### Adjusting pressure to reach a target lattice parameter a in Zn3CdTe2Se2 (Pm)

Calculations with r2SCAN+D4 in VASP are used to find at which pressure the lattice parameter a of Zn3CdTe2Se2 (Pm) equals 5.88 Å, within 0.01 Å. Calculations are available only at 0, 0.5, 1 and 1.5 GPa.

The calculation at 0 GPa, the first in the series, gives 5.95 Å.

The value found up to this point is too high. Pressure usually shortens the lattice parameters, so the search moves to 0.5 GPa, where the result is 5.93 Å.

Drawing a straight line through the last two results puts the target near 1.75 GPa. The run is made at 1.5 GPa, the nearest available setting, and gives 5.89 Å.

Since the value is now within the tolerance, no further runs are needed. The search took three runs in all.